Tuning the thickness of a film with (110) faces to reach a chosen electron affinity in Na2ClF (P4/mmm)

The goal is an electron affinity of 1.824 eV for Na2ClF (P4/mmm), within 0.005 eV. We look for the thickness of a film with (110) faces that gives it. The runs use PBE in Quantum ESPRESSO. The catch is that runs exist for 5.3, 8, 10.6 and 13.3 Å and for nothing in between.

Start with 10.6 Å. The value comes out at 1.736 eV.

Too low. With only one point, the direction is unclear. A second run at 5.3 Å gives 1.824 eV.

This is close enough to 1.824 eV. We are done, after two runs.